**Finding a target transverse speed of sound among crystals that contain indium**

One candidate at a time, the transverse speed of sound of 13 crystals that contain indium is calculated with MACE-MPA-0 in MACE until one comes to 1.26 km/s, within 0.10 km/s.

Previously calculated mean nearest-neighbour distance for each candidate:

```
candidate    structure  mean nearest-neighbour distance (Å)
Ga3InB4O12         R32                                 1.52
LuInO3            P3m1                                 2.20
In5As4P          I-4m2                                 2.66
ScIn2Cu3O6        C2/m                                 1.94
InTe              Pnnm                                 2.87
Ga3InB2P6           C2                                 2.15
MnAlIn2O6        P-6m2                                 1.98
Sc8AlInN10        P4/m                                 2.19
Cs4VInP4          I222                                 2.82
In2GeSnO7           Cm                                 1.91
Ga2In5N7           R3m                                 2.09
GaIn2P3           P3m1                                 2.49
Al3In2As3P2       Imm2                                 2.45
```

For crystals that contain indium, previous results link a larger mean nearest-neighbour distance to a lower transverse speed of sound in most cases, which informs the next choice.

First calculated: In5As4P, at 2.07 km/s. The value is above the target, so InTe comes next. Its mean nearest-neighbour distance, 2.87 Å, is larger, and its result is 1.30 km/s. This is the crystal that was looked for, after two runs.